Using PBE+D3 in SIESTA 5.4.2, we calculate the maximum zone-centre phonon frequency without LO shift of 10 crystals that contain silver one by one until one reaches 320.64 cm⁻¹, within 8.00 cm⁻¹. The table below lists each candidate with its mean atomic mass, which is known in advance.

| candidate | structure | mean atomic mass (u) |
|---|---|---|
| LiAgCl2 | R-3m | 46 |
| InAgI4 | P2/m | 122 |
| Ag2IBr | P4/nmm | 106 |
| CsAgF2 | P4/mmm | 70 |
| K2Ag2TeSe | P4mm | 83 |
| Cs2AgSbI6 | P4/mmm | 126 |
| LiAgO | I4/mmm | 44 |
| Ag2BrF | P4/nmm | 79 |
| InAgTeS | I2_12_12_1 | 96 |
| NaAgBrCl | R3m | 62 |

Within crystals that contain silver, the maximum zone-centre phonon frequency without LO shift has mostly been lower where the mean atomic mass is higher, according to earlier results. This rule, limited to crystals that contain silver, steers the choice of candidates.

The first candidate is InAgTeS, with a maximum zone-centre phonon frequency without LO shift of 286.88 cm⁻¹. Because this is too low, we try K2Ag2TeSe, which has a lower mean atomic mass (83 u), and obtain 136.34 cm⁻¹. The result for K2Ag2TeSe moved away from the target, against the rule of thumb, so the mean atomic mass is not all that counts. The search continues. Since the result lies below the target, we turn to a crystal with a lower mean atomic mass. This is LiAgCl2, at 46 u, and it gives 316.12 cm⁻¹. The search ends with this crystal, after three runs.